### Search over biaxial strain in the (001) plane for the target density of MgTl (CsCl type)

This entry tracks a search for the biaxial strain in the (001) plane that brings the density of MgTl (CsCl type) to 7.98 g/cm³, within 0.01 g/cm³, using PBEsol calculations in Quantum ESPRESSO. Calculations are available only at the following settings: -0.75, 0, +0.75 and +1.5 %.

A first calculation at -0.75 % yields 8.11 g/cm³. The value so far is too high. Since stretching a crystal usually lowers its density, the next setting to try is 0 %, which gives 8.06 g/cm³. A straight-line estimate through the last two runs lands at about +1.20 %. Since +1.5 % is the nearest available setting, that was run next, giving 7.94 g/cm³. A straight line through the last two runs reaches the target at about +1.00 %. The nearest available setting is +0.75 %, which gives 7.98 g/cm³. The search is finished: the result lies within the tolerance, reached in four runs.